The aim is to find which of 14 crystals of four elements has a formation energy of -1.5377 eV/atom, within 0.1000 eV/atom. The formation energy is calculated for one candidate at a time, with PBEsol in the unnamed plane-wave code.

Earlier calculations provide the mean nearest-neighbour distance of the candidates. The following table summarises them.

```
candidate           mean nearest-neighbour distance (Å)
Ba3ZrTi2O9 (Amm2)                                2.1362
GaCuTeS (Cc)                                     2.3497
Al3In3Sb5As (Pmm2)                               2.6692
Ba2LaSbO6 (Fm-3m)                                2.2385
HfV2WO8 (Cmm2)                                   1.9371
BeAu2SnS4 (I-4)                                  2.2395
LaYAl2O6 (P4/mmm)                                2.0135
AlInS2O (C2)                                     2.1582
W2MoSi4Ge2 (Fmm2)                                2.5984
ScVPb2O6 (Amm2)                                  1.9492
NbAl2Co8Ag (P3m1)                                2.4234
PaBa2NdO6 (Fm-3m)                                2.3633
VWSi2Ge2 (P4/mmm)                                2.6142
YSc3InN5 (R3m)                                   2.2719
```

The choice of candidates rests on earlier results for crystals of four elements. In these, the formation energy is mostly higher where the mean nearest-neighbour distance is larger. The first calculation is for GaCuTeS. It yields a formation energy of -0.3976 eV/atom. Since the result is too high, Ba3ZrTi2O9 is chosen next for its smaller mean nearest-neighbour distance of 2.1362 Å. It yields -3.2665 eV/atom. A straight line through the last two points indicates a mean nearest-neighbour distance of about 2.2649 Å, and YSc3InN5, whose mean nearest-neighbour distance of 2.2719 Å is the nearest among the rest, returns -1.5321 eV/atom. The target was -1.5377 eV/atom, and this result lies within the tolerance. This crystal is therefore the one that was sought.